On the pressure required for a given density of MoSeS (Cm)

At what pressure does the density of MoSeS (Cm) reach 6.72 g/cm³, to within 0.01 g/cm³? This question is addressed here by calculations with PET-OMAD-S+D3(BJ) in UPET. The set of settings at which calculations were possible is limited to 0, 0.5, 1, 1.5 and 2 GPa.

The first calculation, at 0.5 GPa, gives 6.60 g/cm³. The search has so far produced a value that is too low. As pressure raises the density, the next run is made at 1 GPa, which returns 6.64 g/cm³. Drawing a straight line through the two most recent results suggests about 2.00 GPa. The run is therefore made at 2 GPa, the nearest available setting, and yields 6.72 g/cm³. The target is thus reached within the tolerance, and the search ends here.